Point defects in crystals that contain nitrogen screened by change in volume per atom

Task: among 11 point defects in crystals that contain nitrogen, find one with a change in volume per atom of 5.89 %, within 0.20 %. The change in volume per atom is calculated one candidate at a time with r2SCAN+D4 in the unnamed code.

The distance to the site's neighbours of every candidate is known from earlier calculations and listed below.

```
candidate  crystal structure                      defect  mean distance to neighbours (Å)
Al2GaInN4                 Cm   S-doped, cell of 32 atoms                             2.29
CuPN2                  I-42d  Ga-doped, cell of 32 atoms                             1.88
SiN2                    Pa-3  Tl-doped, cell of 48 atoms                             2.15
AlGaAsN                 Pmm2                       25% C                             1.98
Li4HN                 I4_1/a  Si-doped, cell of 60 atoms                             2.43
CuBC4N4                P-43m  Al-doped, cell of 40 atoms                             1.82
Ga6PN5                    Cm                       20% C                             1.96
AlN                 wurtzite  Cd-doped, cell of 72 atoms                             2.15
CdCN2                   R-3m                      25% Ga                             2.24
Zn3N2                   Ia-3   P-doped, cell of 40 atoms                             2.36
BN                  wurtzite  Cl-doped, cell of 72 atoms                             1.85
```

Earlier results for point defects in crystals that contain nitrogen show that a larger distance to the site's neighbours mostly goes with a larger change in volume per atom. This guides the choice.

The first candidate is P-doped Zn3N2. Its change in volume per atom comes out as 3.38 %. Too low. A crystal with a larger distance to the site's neighbours comes next: Si-doped Li4HN, at 2.43 Å. It gives 5.80 %. With this result, the crystal sought is identified.